## Screen of crystals that contain cadmium by effective electron mass

Using PBEsol in the unnamed code, the effective electron mass is calculated candidate by candidate until one of the 8 crystals that contain cadmium comes within 0.01 mₑ of 0.05 mₑ.

For each candidate, the band gap is already known from earlier calculations:

```json
[
  {"candidate": "Al2GaCd3Sb3Te3", "structure": "Cm", "band gap (eV)": 0.62},
  {"candidate": "Sc3ZnGaCdO8", "structure": "R3m", "band gap (eV)": 2.67},
  {"candidate": "Mg2CdSeS2", "structure": "Cmc2_1", "band gap (eV)": 2.28},
  {"candidate": "ZnCdSnO4", "structure": "Pmc2_1", "band gap (eV)": 0.78},
  {"candidate": "CdSiP2", "structure": "I-42d", "band gap (eV)": 1.24},
  {"candidate": "Mg2Zn2CdSe5", "structure": "I-4m2", "band gap (eV)": 1.36},
  {"candidate": "MgZn2Cd3Te6", "structure": "P31m", "band gap (eV)": 1.06},
  {"candidate": "ZnCd2Te3", "structure": "Cmc2_1", "band gap (eV)": 0.84}
]
```

The choice of candidates follows a pattern seen in earlier results for crystals that contain cadmium: a larger band gap mostly comes with a larger effective electron mass.

The first candidate is CdSiP2, and its effective electron mass comes out as 0.34 mₑ. Too high. The search turns to Al2GaCd3Sb3Te3, whose band gap of 0.62 eV is smaller, and finds 0.05 mₑ. With this result, the search has found its crystal.